Search among crystals that contain selenium for a target band gap

We require a crystal, from 10 crystals that contain selenium, whose band gap is 1.324 eV (tolerance 0.060 eV). Each candidate is calculated in turn with GPAW at the TASK level. All structures were first relaxed at the r2SCAN level. The following table gives the known mean atomic mass for every candidate.

```
candidate          mean atomic mass (u)
Ag3PSe4 (Pmn2_1)                  83.81
Zn2BeTeSe2 (P3m1)                 70.89
AlAgSiTe2Se2 (C2)                 82.30
Zn6Te3Se2S (P3m1)                 80.42
GaSe (I4/mcm)                     74.35
Cd6Te3Se2S (P3m1)                103.94
MgPbSeS (Pmm2)                    85.63
AlAuSe2 (I-42d)                   95.47
ZnCdSeS (P3m1)                    72.21
MgZn2Se2S (Imm2)                  57.51
```

Past results for crystals that contain selenium suggest that a higher mean atomic mass mostly means a smaller band gap, and this is used to guide the search.

The first candidate is MgPbSeS, with a band gap of 1.790 eV. Being too high, this points towards a higher mean atomic mass. The candidate AlAuSe2, with a mean atomic mass of 95.47 u, gives 1.306 eV. This crystal meets the requirement, and no further candidates need checking.